The mean nearest-neighbour distance of Sr2HfTiO6 (Amm2) is to be brought to 2.106 Å (tolerance 0.001 Å) by varying the biaxial strain in the (001) plane. Each run uses r2SCAN in VASP 6.6.1. Available settings for the runs: -1.5, 0, +1.5 and +3 %. No other values can be run.

First run at 0 %: 2.090 Å.
Current value: too low. Since stretching a crystal usually moves its atoms apart, the next setting is +3 %. Result: 2.105 Å.
That meets the target: at +3 %, 2.105 Å, after two runs.